Selecting from crystals of space group P4/nmm that contain fluorine by mean nearest-neighbour distance

Which of the 11 crystals of space group P4/nmm that contain fluorine reaches a mean nearest-neighbour distance of 2.83 Å, within 0.01 Å, follows from calculations with r2SCAN in the unnamed plane-wave code, run for one candidate at a time.

The following table lists the mean atomic mass of each candidate, which is already known.

| candidate | mean atomic mass (u) |
|---|---|
| CaCdBiF | 95.12 |
| PbClF | 87.22 |
| CaHgBiF | 117.16 |
| BaCdBiF | 119.43 |
| CaCdPF | 50.62 |
| PbIF | 117.70 |
| MnPbPF | 78.03 |
| BaCdPF | 74.93 |
| CaZnBiF | 83.36 |
| BaAlGeF | 63.98 |
| SrCuTeF | 74.44 |

In earlier results for crystals of space group P4/nmm that contain fluorine, the mean nearest-neighbour distance is mostly larger when the mean atomic mass is higher. The candidates are chosen with this in mind. Starting with BaCdPF, the search obtains 2.67 Å. Too low. A candidate with a higher mean atomic mass follows, namely CaCdBiF at 95.12 u, and yields 2.71 Å. Since the value lies below the target, the search picks PbIF, whose mean atomic mass of 117.70 u is higher. It gives 2.83 Å. The crystal therefore fits the target, which ends the search.